### Finding the biaxial strain in the (0001) plane that gives PtS2 (CdI2 type) a target volume per atom

For PtS2 (CdI2 type), the volume per atom should come to 17.282 Å³, within 0.010 Å³. Calculations with PBE+D3(BJ) in GPAW 26.7.0 determine the biaxial strain in the (0001) plane needed. Calculations are available only at the following settings: -1.6, -0.8, 0, +0.8 and +1.6 %.

At -1.6 %, the result is 17.155 Å³. The value so far is too low. Since stretching a crystal usually gives it more volume, the next run moves to -0.8 %, which gives 17.160 Å³. The direction was right, the step too small. A run at 0 %, further on, gives 17.220 Å³. The last two runs, joined by a straight line, point to about +0.83 %. The run at +0.8 %, the nearest setting, gives 17.284 Å³. With this value inside the tolerance, no further runs are needed.